Selection of a crystal with a given shear modulus from crystals of space group Cm

Among 11 crystals of space group Cm, a crystal with a shear modulus of 19 GPa (tolerance 4 GPa) is sought. Candidates are calculated one after the other with SevenNet-l3i5 using SevenNet. The volume per atom of each candidate is known from earlier calculations and is listed in the following table.

```
candidate      volume per atom (Å³)
Al4In4SbAs3P4                 25.70
GaIn5As5P                     28.10
Si7Ge3                        21.33
CrMoN2                         9.30
AlGa2In2P5                    22.91
Ga2InAsP2                     23.55
CrW2MoN4                       9.84
LuZrAuPt3                     18.55
Si2GeSn5                      29.91
Al3Ga3As5P                    23.14
Zn4CdSnO6                     14.07
```

Among crystals of space group Cm, those with a larger volume per atom have mostly been found to have a lower shear modulus. The choice is guided accordingly.

Starting with Al3Ga3As5P, the result is 32 GPa. Since the result is too high, a larger volume per atom is required. The candidate Al4In4SbAs3P4 (25.70 Å³) gives 30 GPa. Too high a value calls for a larger volume per atom, and GaIn5As5P, with 28.10 Å³, is calculated next, yielding 25 GPa. The value exceeds the target. Next, Si2GeSn5 is chosen for its larger volume per atom (29.91 Å³), and 18 GPa is obtained. This is the crystal that was sought, and the search ends after four runs.